Screening crystals of space group P4/mmm for a chosen value of the volume per atom

We have 11 crystals of space group P4/mmm and want one with a volume per atom of 41.81 Å³, give or take 1.00 Å³. The volume per atom is obtained from MACE-MPA-0 calculations in MACE, for one candidate after another.

The table below gives the known mean atomic mass of each candidate.

| candidate | mean atomic mass (u) |
|---|---|
| La2ScTiO6 | 46.7 |
| Cs2IBr | 118.2 |
| LuScAl2O6 | 37.0 |
| ZnPd | 85.9 |
| LaGa6Pd | 83.0 |
| Eu2ZrTiO6 | 53.9 |
| FeCoIr6 | 158.5 |
| Co7Cu | 59.5 |
| MnAl2Ni3 | 47.5 |
| MgSc2GeO6 | 28.3 |
| AlW | 105.4 |

In earlier results for crystals of space group P4/mmm, candidates with a higher mean atomic mass have mostly had a larger volume per atom, which points the search in a useful direction. We start with La2ScTiO6, whose volume per atom comes out as 12.87 Å³. Too low. The next candidate, Cs2IBr, has a higher mean atomic mass (118.2 u) and gives 46.36 Å³. A straight line through the last two results puts the target at a mean atomic mass of about 108.5 u. Of the candidates left, AlW comes nearest (105.4 u), and it gives 15.39 Å³. There is no match, then. According to both the search rule and the results in hand, the crystal we want ought to have a mean atomic mass somewhere between 105.4 u and 118.2 u. None of the untried candidates lies between those values. Of everything computed, Cs2IBr came closest, at 46.36 Å³.